We search 14 crystals of two elements for one with a Drude plasma energy of 3.0 eV, within 0.2 eV. One candidate at a time is calculated with PBE in FLEUR. The structures used here are not relaxed with the same method. They were relaxed earlier with PBEsol.

The following table gives the Fermi velocity of the candidates, taken from earlier calculations.

| candidate | mean Fermi velocity (×10⁵ m/s) |
|---|---|
| ScAg (CsCl type) | 4.4 |
| CuPt (R-3m) | 7.6 |
| GaNi (CsCl type) | 7.3 |
| HfH2 (I4/mmm) | 5.0 |
| TaMo (CsCl type) | 8.1 |
| TaC (rock salt) | 9.7 |
| TiH2 (fluorite) | 1.9 |
| CaCd (CsCl type) | 7.0 |
| NbV (CsCl type) | 4.2 |
| TiN (rock salt) | 7.2 |
| CaPd (CsCl type) | 6.4 |
| CaTl (CsCl type) | 9.1 |
| YAu (CsCl type) | 6.1 |
| VRu (CsCl type) | 3.1 |

To decide which candidate to try, we use what is known about crystals of two elements. Earlier results show that those with a higher Fermi velocity mostly have a higher Drude plasma energy.

We start with VRu, which gives 6.1 eV. The value exceeds the target, so a crystal with a lower Fermi velocity comes next. For TiH2, with 1.9 ×10⁵ m/s, the result is 2.9 eV. TiH2 meets the target with 2.9 eV. The search took two runs.